Search among crystals that contain silicon for a specified Young's modulus

For 13 crystals that contain silicon, the task is to find one whose Young's modulus equals 233.1 GPa within 10.0 GPa, by calculating the Young's modulus of single candidates in VASP 6.6.1 with r2SCAN.

The following values of mean nearest-neighbour distance were taken from earlier calculations on the candidates.

```
candidate   structure  mean nearest-neighbour distance (Å)
TiSi3O8          Pmmm                               1.7854
Ni2SiGe3        Pn-3m                               2.4284
TiNb2SiC4        P3m1                               1.9973
ThSiO4       I4_1/amd                               1.7613
BaSi2          P4_132                               2.7649
Ga2SiSe         I-42d                               2.4278
Ba6SiGeO2      P4/mmm                               2.9050
Si3Ge2C        Cmc2_1                               2.0736
Si3C             Cmcm                               1.9341
SiC          wurtzite                               1.8825
SiSn       I2_12_12_1                               2.5049
Cd2SiGeP4         I-4                               2.3422
Si5Sn3          P-43m                               2.4744
```

For crystals that contain silicon, earlier results indicate that the Young's modulus is mostly lower where the mean nearest-neighbour distance is larger. The candidates are chosen on this basis.

Si5Sn3 was calculated first and yielded 115.4 GPa.

Being below the target, the result points to a smaller mean nearest-neighbour distance. For TiNb2SiC4 (mean nearest-neighbour distance 1.9973 Å), the calculation gave 165.3 GPa.

To bring the value up, the next pick had a smaller mean nearest-neighbour distance. It was TiSi3O8, whose mean nearest-neighbour distance was 1.7854 Å, and the result was 449.7 GPa.

Joining the last two results by a straight line, the target corresponds to a mean nearest-neighbour distance of approximately 1.9468 Å. The calculation for Si3C, the nearest remaining candidate at 1.9341 Å, gave 236.7 GPa.

This crystal reproduces 233.1 GPa within the tolerance and is therefore the one that was looked for.